### On the biaxial strain in the (0001) plane required for a given volume per atom of ZrTiN2 (R-3m)

For ZrTiN2 (R-3m), the biaxial strain in the (0001) plane is sought at which the volume per atom comes to 10.946 Å³, within 0.030 Å³. Each run is a calculation with PET-OMat-S in UPET. The set of settings at which calculations were possible is limited to -1, 0, +1 and +2 %.

Calculated at 0 %, the value is 10.901 Å³. The value obtained so far is too low. Since stretching a crystal usually gives it more volume, the next run uses +2 %, which gives 11.158 Å³. With the target bracketed by the runs at 0 % and +2 %, the next calculation is made at +1 %, within that interval, yielding 11.026 Å³. Between the adjacent settings 0 % and +1 % the result passes the target of 10.946 Å³, but neither lies within the tolerance. The nearest result is that of 0 %, namely 10.901 Å³. By linear interpolation, the target would be reached at about +0.4 %.